The question is at which pressure the maximum zone-centre phonon frequency without LO shift of Ba2LaTaO6 (C2/m) reaches 782.4 cm⁻¹, within 3.0 cm⁻¹. This is answered by calculations with PET-MAD-S 1.6 in UPET 0.3.1. Only a fixed set of settings can be used for the runs, namely 0, 2.5, 5 and 10 GPa.

The initial run was done at 0 GPa and yields 767.2 cm⁻¹. A result that is too low at the edge of the range leaves only one direction open. Accordingly, 2.5 GPa was chosen next, giving 782.8 cm⁻¹.

The result is close enough to the target of 782.4 cm⁻¹, and two runs were needed in total. If the runs are interpolated, exactly 782.4 cm⁻¹ corresponds to about 2.44 GPa.